### A search for mean nearest-neighbour distance among crystals that contain sulfur

Here we search 11 crystals that contain sulfur for a mean nearest-neighbour distance of 2.68 Å, to within 0.02 Å. Each candidate is calculated in turn with r2SCAN+D3(BJ), using VASP 6.6.1. Here is the mean atomic mass of every candidate, which is known beforehand.

```
candidate    structure  mean atomic mass (u)
HfS2         CdI2 type                    81
In4TeSe2S         P3m1                    97
Ga2SeS           P-3m1                    63
ScAgP2S6         P-31c                    41
Nb2WMoSe4S4         Pm                    76
Ga4In4Se7S          Pm                    83
GaTlSeS          P-6m2                    96
Ga6Te4SeS           Cm                    87
H2C3S2          P2_1/c                    15
Mo2Se3S         Pmn2_1                    77
ReW3S8           P-6m2                    83
```

The choice is guided by a trend seen earlier for crystals that contain sulfur: those with a higher mean atomic mass tend to have a larger mean nearest-neighbour distance.

First up is Ga2SeS, which gives 2.39 Å.

Too low, so the next pick has a higher mean atomic mass. That is ReW3S8, at 83 u, and it comes out at 2.40 Å.

Since the value falls short, we turn to In4TeSe2S, with a higher mean atomic mass of 97 u. The result is 2.67 Å.

That matches 2.68 Å closely enough, so this crystal is the one.